Selection of a crystal by mean nearest-neighbour distance among crystals that contain niobium

To identify a crystal with a mean nearest-neighbour distance of 2.754 Å (tolerance 0.030 Å) among 13 crystals that contain niobium, candidates were calculated sequentially with MACE-MPA-0 in MACE 0.3.16.

For all candidates the mean atomic mass is available in advance:

| candidate | structure | mean atomic mass (u) |
|---|---|---|
| TaNbV3Mn | R3m | 80.27 |
| NbRu4MoC6 | P-6m2 | 55.43 |
| ZrHfNb2O8 | P2 | 48.63 |
| TaNb3P4 | Pmm2 | 72.95 |
| TaNb5P6 | P-6 | 69.28 |
| NbFeCo3Cu3 | P-4m2 | 64.52 |
| Nb4VCr2N7 | C2/m | 44.61 |
| Nb2S5 | I4/mmm | 49.44 |
| NbMo3 | P2/m | 95.19 |
| Nb3AlN4 | Pm-3m | 45.22 |
| TaNbV2C4 | P4/mmm | 52.97 |
| ZrTa2NbSi8 | Amm2 | 64.23 |
| NbW3 | Cmmm | 161.11 |

For crystals that contain niobium, earlier results indicate that a higher mean atomic mass mostly goes with a larger mean nearest-neighbour distance. The next candidate is chosen on this basis.

The search starts with ZrTa2NbSi8, which gives 2.526 Å.

The result falls short of the target. The next candidate has a higher mean atomic mass: NbMo3 (95.19 u), which gives 2.751 Å.

This meets the target of 2.754 Å, so the search ends with this crystal after two runs.